Goal: find the biaxial strain in the (100) plane at which the mean nearest-neighbour distance of Zn5CdO6 (Cm) reaches 1.9874 Å, within 0.0006 Å. Calculated with AM05 in SIESTA 5.4.2. The available settings are 0, +0.8, +1.6 and +2.4 %. Nothing in between can be run.

First run at 0 %: 1.9834 Å. +1.6 % is next, because stretching a crystal usually moves its atoms apart and the value so far is too low. It gives 1.9914 Å. By a straight line through the last two points, the target lies at about +0.80 %. The run at +0.8 %, the closest setting available, gives 1.9873 Å. That is within the tolerance. We stop here.